Calculations with PBEsol in VASP are used to find the biaxial strain in the (010) plane that gives Ga6SbAs2P3 (Cm) a volume per atom of 22.58 Å³, with a tolerance of 0.05 Å³. Runs are available at -1, 0, +1 and +2 % and at no intermediate or further settings.

At 0 %, the first calculation gives 22.24 Å³. So far the result is too low. From physics, stretching a crystal usually gives it more volume. Accordingly, +1 % was run next, and it gave 22.56 Å³. The result is within the tolerance, which ends the search. In total, two runs were needed.